Among 12 crystals of space group R3m, a crystal with a mean nearest-neighbour distance of 2.500 Å, within 0.020 Å, is sought. Each mean nearest-neighbour distance comes from a PBEsol calculation in VASP, done one candidate after another.

For every candidate, the mean atomic mass is known in advance:

```
candidate   mean atomic mass (u)
ZnPtSeO                    88.86
AlBP2                      24.93
Ge4Sn2Pb3C                116.16
LiAlTe2                    72.28
TiWPC                      68.67
Ga2PN                      46.11
ZnBeS2                     34.63
Ga5Sb3AsP                  81.98
Zn4CdSeS4                  58.11
Mg2Zn5O7                   34.82
InCdSbS                    95.26
AlCu2Pt                    87.29
```

The choice is guided by earlier results for crystals of space group R3m: those with a higher mean atomic mass mostly have a larger mean nearest-neighbour distance.

The search begins with InCdSbS, which gives 2.613 Å.

Since the result is too high, Ga5Sb3AsP is chosen for its lower mean atomic mass (81.98 u). It gives 2.499 Å.

The search is complete, since this crystal's result is within the tolerance.